## Tuning the density of FeCoNi2 (Cmmm) by biaxial strain in the (010) plane

The aim was to find the biaxial strain in the (010) plane at which FeCoNi2 (Cmmm) has a density of 8.591 g/cm³, to within 0.005 g/cm³, using MEAM calculations in LAMMPS 22 Jul 2025. Calculations are available only at -0.5, 0, +0.5 and +1 %, so the answer is limited to these settings.

The first run, at 0 %, gives 8.555 g/cm³. So far the result is too low. Because stretching a crystal usually lowers its density, the search continued with -0.5 % and obtained 8.591 g/cm³. The target, 8.591 g/cm³, is thus reached within the tolerance after two runs, and the search ends.